### Finding a target effective hole mass among crystals that contain cadmium

Out of 14 crystals that contain cadmium, we look for a crystal whose effective hole mass comes to 0.708 mₑ, allowing 0.030 mₑ. Its effective hole mass is computed candidate by candidate with vdW-DF-cx in SIESTA.

From earlier calculations, we know the minimum direct gap of each candidate. The values are collected in the table below.

| candidate | minimum direct gap (eV) |
|---|---|
| Cd4P6ICl (C2) | 1.51 |
| Mg3Cd2O5 (I4/mmm) | 2.02 |
| Mg3Zn2CdS6 (Pm) | 2.22 |
| MgCdGeSnO6 (R3) | 1.27 |
| Mg2ZnCdO4 (P3m1) | 0.80 |
| Mg2ZnCdSe4 (Cm) | 1.50 |
| Sc4ZnCdO8 (F-43m) | 3.08 |
| MgZn2CdO4 (Amm2) | 0.79 |
| ZnCdSeS (R3m) | 1.23 |
| Mg2Zn3CdO6 (Cm) | 1.20 |
| ZnCd3Te2Se2 (Amm2) | 0.54 |
| ZnCdAs4 (F222) | 0.76 |
| Mg2Cd3Te4Se (R3m) | 0.71 |
| Mg2Cd3Hg3Se8 (P222) | 0.51 |

Earlier results for crystals that contain cadmium show that those with a larger minimum direct gap mostly have a larger effective hole mass as well. This trend guides the choice of which candidate to try next.

1. The first candidate is Cd4P6ICl, and its effective hole mass comes out as 0.459 mₑ.
2. That result is too low, so a crystal with a larger minimum direct gap comes next: Mg3Cd2O5, whose minimum direct gap is 2.02 eV. It gives 0.705 mₑ.

Because this result meets the target of 0.708 mₑ within the tolerance, this crystal is the one the search was after.